For Ge8Te4Se3S (Pm), the aim is a band gap of 0.356 eV, within 0.005 eV, and the strain along [010] under uniaxial stress needed for it is sought through calculations with LDA in CP2K 2026.2. All structures had first been relaxed with rev-vdW-DF2. Runs could be performed at 0, +0.8, +1.6 and +2.4 % and at no other settings.

Starting at 0 %, the value obtained is 0.310 eV. With the first run placed at the extreme end of the range and its result too low, the search could only move in one direction. +0.8 % was therefore tried next, giving 0.353 eV. The result falls within the tolerance, which concluded the search.